Aim: to find the biaxial strain in the (001) plane at which the mean nearest-neighbour distance of TaNbMo2 (Heusler) reaches 2.7556 Å, within 0.0010 Å. Method: PBEsol calculations in VASP. The available settings are limited to -3, -2, -1 and 0 %, and each run uses one of these.

Run 1, at 0 %, gives 2.7671 Å.

The current result is too high. It is known that stretching a crystal usually moves its atoms apart, so the search moves to -1 %, where the value is 2.7561 Å.

With this result inside the tolerance, the search is concluded.